## Finding the biaxial strain in the (001) plane that gives LiYO2 (P2_1/c) the wanted strain normal to the plane

Question: at which biaxial strain in the (001) plane does LiYO2 (P2_1/c) reach a strain normal to the plane of 1.207 %, to within 0.200 %? The answer comes from PBE calculations run in VASP. Runs exist for -2.4, -1.2, +1.2 and +2.4 % and for no other settings.

The first run, at −2.4 %, gives 2.238 %. The value so far is too high. Since a crystal that is stretched in a plane usually gets thinner across it, the next setting to try is +1.2 %, which gives −1.048 %. A straight line through the last two runs reaches the target at about −1.3 %. The nearest available setting is −1.2 %, which gives 1.095 %. This is close enough to the target of 1.207 %, and the search ends after three runs.